The task is to find the thickness of a film with (110) faces at which Li2O (antifluorite) has a minimum direct gap of 3.43 eV, within 0.01 eV. I use PBE in VASP 6.6.1 for the calculations. Keep in mind that the calculations cover just 4.9, 8.2, 11.5 and 14.7 Å. Values in between were not computed.

I begin with 14.7 Å, which yields 3.45 eV. My first run already used a setting at one end of the range, and its value came out too high. That leaves only settings on one side, so I try 8.2 Å next. It gives 3.37 eV. The runs at 8.2 Å and 14.7 Å lie on either side of the target. I pick 11.5 Å between them and get 3.43 eV. This meets the target of 3.43 eV within the tolerance, and the search stops.